Dependence of the minimum direct gap of Cu2SiS3 (Cmc2_1) on biaxial strain in the (001) plane

The question addressed is at which biaxial strain in the (001) plane the minimum direct gap of Cu2SiS3 (Cmc2_1) comes to 2.56 eV, within 0.01 eV. It is answered with HSE06 calculations in the unnamed code. Runs are possible only at the following settings: -3, -2, -1 and 0 %.

A value of 2.74 eV results from the initial run at 0 %.

The first run was made at one end of the available settings, and its value was too high. Only settings on one side remain, so −2 % was run next. It gave 2.56 eV. The tolerance is met, and the search is concluded after two runs.